The question is this. At what share of Cl replaced by Br does the formation energy of Cs2TeCl6 (Fm-3m) reach −1.2586 eV/atom, within 0.0070 eV/atom? We answer it with PBEsol calculations in VASP. Bear in mind that the runs are limited to 0, 16.7, 50, 83.3 and 100 %.

Run one, at 50 %, returns −1.3192 eV/atom. This falls short of the target. One result alone does not show the direction, so the next run is at 0 %. It returns −1.3881 eV/atom. On a straight line through the last two results, the target lies at about 94 %. At 100 %, the nearest available setting, we get −1.2577 eV/atom. That is close enough to −1.2586 eV/atom. The search stops after three runs.